# Search over strain along [110] under uniaxial stress for a wanted volume per atom in LaTa2AgO7 (I-4m2)

Which strain along [110] under uniaxial stress brings the volume per atom of LaTa2AgO7 (I-4m2) to 14.99 Å³ within 0.01 Å³? PET-OMat-S runs in UPET 0.3.1 decide it. Only -3, -2, -1 and 0 % are available as settings.

Start at -1 %, giving 15.07 Å³.

The value is too high. Since stretching a crystal usually gives it more volume, the next setting is -2 %, which gives 15.03 Å³.

The last two points, joined by a straight line, give about -3.0 %. Closest available is -3 %, giving 14.99 Å³.

This lies within tolerance. No further runs are needed.

All runs above are tabulated here in order of execution.

```
strain (%)  volume per atom (Å³)
-1                         15.07
-2                         15.03
-3                         14.99
```